Target: a lattice parameter a of 3.25 Å for NbWMo2Se8 (P3m1), within 0.01 Å, reached by adjusting the pressure. Each run is a PBE+D3(BJ) calculation in GPAW 26.7.0. Runs are restricted to the settings 0, 2, 4, 6 and 8 GPa.

The first run is made at 0 GPa. Result: 3.31 Å.

So far the result is too high. It is known that pressure usually shortens the lattice parameters. The next setting was therefore 4 GPa, which gave 3.27 Å.

A straight line through the two latest results meets the target at about 6.0 GPa. The setting 6 GPa is taken as nearest and gives 3.25 Å.

With this, the target of 3.25 Å is matched within the tolerance. The search ends here.